Find the pressure at which Hf2TiMoSi4 (Pmmm) has a volume per atom of 15.0 Å³, within 0.1 Å³. The runs use r2SCAN in VASP 6.6.1. Only the settings 0, 4, 8, 12 and 16 GPa can be used for runs.

We begin at 0 GPa and obtain 15.8 Å³.
The value is too high. We know that pressure lowers the volume per atom, so 4 GPa is the setting to try, and it yields 15.4 Å³.
Drawing a straight line through the last two points puts the target near 8.0 GPa. We run the nearest setting, 8 GPa, and get 15.0 Å³.
This lies within the tolerance, so the search ends after three runs.

The table below collects each run in turn, from first to last.

```
pressure (GPa)  volume per atom (Å³)
0                               15.8
4                               15.4
8                               15.0
```